### A search of films that contain aluminium for a given electron affinity

Task: find which of 13 films that contain aluminium has an electron affinity of 4.75 eV, within 0.07 eV. Electron affinity is calculated one candidate at a time with LDA in SIESTA 5.4.2. The calculations used structures previously relaxed with PBEsol. The band gap of each candidate is known from earlier calculations and is listed below.

```
candidate        crystal structure    film  band gap (eV)
InAlN2(100)                 Pna2_1  11.4 Å            1.1
AlBAsN(11-20)                  R3m   4.9 Å            0.3
Li4TaAlO6(010)                Amm2   5.2 Å            3.0
Al2TeC(11-20)                  R3m  10.8 Å            0.5
AlGa4As3P2(100)              I-4m2   3.9 Å            1.7
Al2GaP3(100)                 I-4m2   7.7 Å            1.2
GaAlAs2(11-20)                 R3m   6.0 Å            0.2
Li3Al2GaO6(100)               C2/m   8.7 Å            2.4
CaAl2Si2(11-20)              P-3m1   4.1 Å            0.7
AlGaInAs3(100)                Imm2  10.3 Å            0.7
TaAlO4(100)                   C2/m   5.8 Å            4.2
Al2SbAs(11-20)                 R3m   4.2 Å            1.7
AlBPN(010)                      Cm   7.7 Å            0.3
```

Earlier results for films that contain aluminium show that those with a larger band gap mostly have a smaller electron affinity. This guides the choice of the next candidate. The first candidate is Al2GaP3(100), with an electron affinity of 4.45 eV. To raise the value, CaAl2Si2(11-20) (band gap 0.7 eV, so smaller) is tried: 3.60 eV. The result for CaAl2Si2(11-20) moved away from the target, against the rule of thumb. Band gap is not the only factor. GaAlAs2(11-20) follows, chosen for its smaller band gap of 0.2 eV. Result: 5.08 eV. The result is above target. Next is Al2TeC(11-20), with a larger band gap of 0.5 eV, giving 4.07 eV. The value is too low. AlBAsN(11-20), whose band gap is smaller at 0.3 eV, gives 4.72 eV. This is close enough to 4.75 eV. The crystal sought has been found after five runs.